**Finding the share of Ga replaced by Al that gives GaN (wurtzite) a chosen lattice parameter c**

At what share of Ga replaced by Al does the lattice parameter c of GaN (wurtzite) come to 5.1354 Å, give or take 0.0100 Å? This search answers the question with PBEsol calculations run in GPAW 26.7.0. Runs are available at 0, 16.7, 50, 83.3 and 100 % and at no other settings.

At 83.3 %, the starting point, the calculation yields 5.0448 Å.

That is below the target. To learn which way to go we need a second point, and at 50 % the result is 5.1310 Å.

The result is close enough to the target of 5.1354 Å, and no further runs are needed.